## Formation energy as a selection criterion for crystals of space group P-62m that contain arsenic

The task is to find, among 13 crystals of space group P-62m that contain arsenic, one with a formation energy of -0.9411 eV/atom to within 0.0500 eV/atom. Candidates are calculated one by one with r2SCAN in VASP 6.6.1. The table below lists the volume per atom for each candidate, taken from earlier calculations.

| candidate | volume per atom (Å³) |
|---|---|
| Mg4AsBr3Cl2 | 26.4 |
| ZrRuAs | 16.4 |
| Ca3Ag3AsP2 | 20.4 |
| Pd2As | 15.7 |
| Mg4AsBr5 | 28.8 |
| CaCuAs | 18.9 |
| Ca3Ag3As2P | 20.9 |
| Ta6As5P | 17.1 |
| TaAs | 19.9 |
| CaAgAs | 21.4 |
| Mo6As5P | 15.9 |
| Mg4AsCl5 | 24.8 |
| CuRhAs | 14.3 |

For crystals of space group P-62m that contain arsenic, earlier calculations indicate that the formation energy is mostly lower where the volume per atom is larger. The selection of candidates follows this trend.

Ta6As5P is taken first. Its formation energy is -0.6875 eV/atom. With the result above the target, CaCuAs follows, having a volume per atom of 18.9 Å³, which is larger. Its result is -0.8432 eV/atom. The straight line through the two most recent results meets the target at a volume per atom of about 20.0 Å³. Nearest of the rest is TaAs, at 19.9 Å³, with a result of -0.0157 eV/atom. Contrary to the rule of thumb, TaAs lies further from the target, which shows that the volume per atom is not all that counts. With the result above the target, Mg4AsBr5 follows, having a volume per atom of 28.8 Å³, which is larger. Its result is -1.4459 eV/atom. From the last two results, a linear estimate suggests a volume per atom of about 25.7 Å³. The remaining candidate nearest to this is Mg4AsBr3Cl2 (26.4 Å³), giving -1.5448 eV/atom. Against expectation, the result for Mg4AsBr3Cl2 is further off, and the volume per atom alone cannot be relied upon. With the result below the target, CaAgAs follows, having a volume per atom of 21.4 Å³, which is smaller. Its result is -0.9043 eV/atom. This crystal meets the target within the tolerance and is the one sought, found after six runs.